### Setting the lattice parameter c of CuSbI2Cl2 (P3m1) by adjusting the pressure

This page records a search for the pressure at which the lattice parameter c of CuSbI2Cl2 (P3m1) comes to 10.81 Å, with a tolerance of 0.02 Å. All runs use PBE+D3+U in VASP. The set of possible runs is fixed: 0, 1, 2 and 3 GPa.

The search begins with a run at 3 GPa, giving 10.73 Å.
The value so far is too low. Since pressure usually shortens the lattice parameters, the next run moves to 2 GPa, which gives 10.80 Å.
That is close enough to the target of 10.81 Å, and the search stops after two runs.